Adjustment of pressure to reach a chosen volume per atom for LiCl (rock salt)

This section determines the pressure at which the volume per atom of LiCl (rock salt) reaches 14.25 Å³, within 0.10 Å³. The answer is obtained from PET-MAD-S 1.6+D3(BJ) calculations in UPET. The available runs are restricted to the settings 0, 2, 4 and 6 GPa.

The initial run is made at 2 GPa and gives 15.49 Å³. It is known that pressure lowers the volume per atom. With the present value too high, the appropriate next setting is 4 GPa, and it gives 14.84 Å³. A linear estimate from the last two runs places the target near 5.8 GPa. The closest setting available, 6 GPa, yields 14.30 Å³. The result agrees with the target of 14.25 Å³ within the tolerance, so no further run is needed.